# Matching a target band gap among crystals of space group P4/mmm

Candidates from a set of 13 crystals of space group P4/mmm are calculated one at a time with PBE+D3(BJ) in CP2K, until one shows a band gap of 1.10 eV within 0.10 eV.

The following table gives the formation energy of each candidate as obtained in earlier calculations.

| candidate | formation energy (eV/atom) |
|---|---|
| K4SrSe2F2 | -1.69 |
| Ag6BrClO2 | -0.13 |
| Ba2CaPbO | -1.45 |
| CsK3 | 0.01 |
| Ba2SrPbO | -1.46 |
| RbSnIBr2 | -1.31 |
| Li6BrClO2 | -1.94 |
| Rb4SrSe2F2 | -1.58 |
| NaLaBiI | -1.19 |
| RbSrIBr2 | -2.05 |
| BaSrGe2O6 | -2.18 |
| Ca2TeSe | -1.91 |
| KLuSn2O6 | -1.90 |

In earlier results for crystals of space group P4/mmm, the band gap is mostly smaller where the formation energy is higher. This guides which candidate we examine next.

For Ba2SrPbO, the first candidate, we obtain a band gap of 0.00 eV. This is too low, so we turn to a crystal with a lower formation energy: Li6BrClO2, with -1.94 eV/atom, gives 4.93 eV. A linear estimate from the last two points suggests a formation energy near -1.57 eV/atom. The closest remaining candidate is Rb4SrSe2F2, at -1.58 eV/atom, giving 1.02 eV. We reach the target with Rb4SrSe2F2, at 1.02 eV, after three runs in total.